The task is to find, among 12 crystals that contain sulfur, one whose band gap is 2.120 eV to within 0.070 eV. Each candidate is calculated separately with HSE06@PBE in GPAW. All crystal structures had first been relaxed with r2SCAN, and the calculations start from these.

The mean atomic mass of every candidate is already known and is listed below.

```
candidate,mean atomic mass (u)
RbAuH2S2 (Pm),58.10
Zn3SO2 (Cmc2_1),43.37
Tl3AsSe2S (Cm),125.44
Rb2Pt3Se2S2 (Cmmm),108.69
CdPbSeS (P3m1),107.66
Rb2B2SeS5 (P2_1),43.18
ZnCdSeS (Pmc2_1),72.21
MgZn2Hg2S5 (Imm2),71.65
Ag2SbPS6 (Cm),56.08
Sn2TeS3 (C2),76.87
SiS2 (P6_222),30.74
Mg4Ga2Ag2Se7S (Pm),64.83
```

In crystals that contain sulfur, as earlier results show, the band gap is mostly smaller where the mean atomic mass is higher. This points to which candidate to take. For the first candidate, CdPbSeS, the calculation gives 1.027 eV. Too low. A lower mean atomic mass should help, so the next candidate is RbAuH2S2, with a mean atomic mass of 58.10 u. It gives 2.150 eV. Its value matches the target of 2.120 eV within the tolerance, and the search stops after two runs.